What share of B replaced by C gives YB2 (P6/mmm) a lattice parameter a of 3.241 Å, within 0.004 Å? SevenNet-0 calculations in SevenNet provide the answer. Calculations are available only at 0, 6.25, 12.5 and 25 %.

The first result, at 25 %, is 3.215 Å.

Too low at the end of the range: the first run leaves only one side to search. Running 12.5 % next gives 3.243 Å.

The search therefore ends, since the result is within the tolerance.